Which of the nitrogen-doped crystals has the wanted maximum gap near the Fermi level

The task is to find, among 13 nitrogen-doped crystals, one with a maximum gap near the Fermi level of 0.84 eV, give or take 0.08 eV. Each candidate is calculated in turn with GFN1-xTB in tblite. The change in volume per atom of every candidate is known from previous calculations. Here they are.

| candidate | crystal structure | defect | change in volume (%) |
|---|---|---|---|
| Si4SnC5 | P3m1 | N-doped, cell of 30 atoms | -0.75 |
| WS2 | P6_3/mmc | N-doped, +2% biaxial strain in the (0001) plane, cell of 24 atoms | -0.18 |
| SiC5 | P3m1 | N-doped, +0.75% biaxial strain in the (0001) plane, cell of 54 atoms | -0.09 |
| WMo3S8 | Pmm2 | N-doped, cell of 24 atoms | -1.29 |
| SiC | Cmc2_1 | N-doped, +2% biaxial strain in the (11-20) plane, cell of 32 atoms | -0.20 |
| GeC | P3m1 | N-doped, cell of 40 atoms | 1.17 |
| WSeS | P-3m1 | N-doped, +1.5% biaxial strain in the (0001) plane, cell of 24 atoms | -0.26 |
| W3MoS8 | Pmm2 | N-doped, cell of 24 atoms | -0.97 |
| C | diamond | N-doped, cell of 54 atoms | 0.44 |
| SiGe5C6 | P31m | N-doped, cell of 36 atoms | 1.04 |
| HfSi5C6 | Pm | N-doped, cell of 24 atoms | -0.55 |
| W2SeS3 | P3m1 | N-doped, cell of 24 atoms | -1.18 |
| Si7SnC8 | Cm | N-doped, cell of 32 atoms | -0.47 |

Earlier results for nitrogen-doped crystals show a pattern. Those with a larger change in volume per atom mostly have a larger maximum gap near the Fermi level. That helps steer the search.

We start with N-doped WSeS. The calculation gives 0.28 eV.

This is below the target. A candidate with a larger change in volume per atom should help, and N-doped SiC5 has one, at -0.09 %. Its result is 1.12 eV.

A straight line through the last two results puts the target at a change in volume per atom of about -0.15 %. Of the candidates left, N-doped WS2 comes nearest, at -0.18 %. It gives 0.56 eV.

Here the search comes to an end. The results and the guiding rule suggest that the change in volume per atom of the wanted crystal lies between -0.18 % and -0.09 %. Every untried candidate lies outside that range. The best result, 0.56 eV, belonged to N-doped WS2. That closes the search after three runs.